Which share of Ga replaced by Al gives GaSb (zinc blende) the wanted lattice parameter a

The question for GaSb (zinc blende) is which share of Ga replaced by Al gives a lattice parameter a of 6.1161 Å within 0.0030 Å. Runs with PBEsol in VASP settle it. We can run the calculation at 0, 25, 50, 75 and 100 %, but not at any other setting.

A first run at 25 % yields 6.1256 Å.
Too high, but a single run does not tell us the direction. At 50 % the result is 6.1413 Å.
A straight line through the last two runs reaches the target at about 10 %. The nearest available setting is 0 %, which gives 6.1146 Å.
This is within the tolerance, so the search stops here.